Among 12 crystals that contain silicon, is there one whose density comes to 5.204 g/cm³, within 0.200 g/cm³? The density of each candidate is worked out in turn, using PET-OMat-S in UPET 0.3.1.

Each candidate comes with a known mean atomic mass, listed here:

| candidate | structure | mean atomic mass (u) |
|---|---|---|
| TiNb2PdSi4 | Pm | 56.6 |
| VNiIr2Si4 | P4/mmm | 75.8 |
| Ti3PtSi3Ge | Pm | 61.9 |
| HfSi3O8 | P2/m | 32.6 |
| HgPt10Si2Pb | Pmmm | 172.5 |
| Pd4SiGe3 | Pm | 84.0 |
| Co2Ni3Si10 | R-3m | 38.3 |
| Ti2NbVSi4 | Pmm2 | 44.0 |
| Ni4SiGeO8 | F-43m | 33.1 |
| Si4GeC5 | P3m1 | 24.5 |
| Zr3W2Si3 | P6_3/mcm | 90.7 |
| VMn3Fe4Co4Si4 | P-43m | 49.2 |

Earlier results for crystals that contain silicon show that those with a higher mean atomic mass mostly have a higher density as well, which helps to guide the choice. The search opens with Si4GeC5, and the result is 3.762 g/cm³. The result falls short, pointing to a crystal with a higher mean atomic mass. We take Co2Ni3Si10, at 38.3 u, and obtain 4.891 g/cm³. A straight line through the last two points suggests a mean atomic mass near 42.1 u. Of those left, Ti2NbVSi4 (44.0 u) comes closest, and yields 4.934 g/cm³. The last result is too low. Going to a higher mean atomic mass means VMn3Fe4Co4Si4, with 49.2 u, and its result is 7.376 g/cm³. The search ends here without a match. Judging by the results so far and the rule that steered the search, the crystal we are after should have a mean atomic mass between 44.0 u and 49.2 u, yet none of the candidates still untried falls in that window. The nearest result came from Ti2NbVSi4, at 4.934 g/cm³.